Tuning the lattice parameter a of Y4MgZnSe8 (F-43m) by pressure

The question is at which pressure the lattice parameter a of Y4MgZnSe8 (F-43m) reaches 11.5323 Å, within 0.0070 Å. Calculations with PBE in VASP 6.6.1 answer it. Runs are available only at 0, 0.5, 1 and 2 GPa.

The first setting is 0 GPa. It gives 11.6057 Å. The last result was too high. The next setting was chosen on the side indicated by a known effect. That effect is that pressure usually shortens the lattice parameters. With 1 GPa, the value is 11.5359 Å. No further runs are needed. The tolerance is met.